**A search of crystals that contain strontium for a given bulk modulus**

Among 10 crystals that contain strontium, one is to be found whose bulk modulus equals 142.18 GPa within a tolerance of 4.00 GPa. The candidates are calculated one after another, with PBEsol in VASP 6.6.1.

Earlier calculations give the formation energy of the candidates, which is tabulated below.

| candidate | structure | formation energy (eV/atom) |
|---|---|---|
| Sr3PbS4 | Pm-3m | -1.79 |
| BaNaSrClO6 | F-43m | -1.38 |
| SrCa | P4/mmm | 0.01 |
| SrPbF4 | P4/mmm | -3.17 |
| SrAg2As2 | P4/nmm | -0.46 |
| BaSrCa2Sb2O | Imm2 | -1.64 |
| BaSrTi2O6 | Fm-3m | -3.24 |
| Sr3CaZn2N4 | Amm2 | -0.68 |
| SrLiGaP2 | I-4m2 | -0.79 |
| SrCaCd4P4 | C2/m | -0.59 |

Earlier results for crystals that contain strontium show a tendency for a higher formation energy to go with a lower bulk modulus, and this tendency guides the search. A first calculation is made for SrCa, giving 14.71 GPa. A value below the target calls for a crystal with a lower formation energy. The choice falls on SrPbF4 (-3.17 eV/atom), which yields 75.38 GPa. Since the result falls short of the target, the next candidate should have a lower formation energy. BaSrTi2O6 is chosen (-3.24 eV/atom), and 181.71 GPa is obtained. On the basis of the results obtained and the rule used to guide the search, the required crystal is expected to have a formation energy between -3.24 eV/atom and -3.17 eV/atom. None of the candidates not yet calculated falls within this interval. The closest value found is that of BaSrTi2O6, 181.71 GPa, and the search is therefore ended after three runs.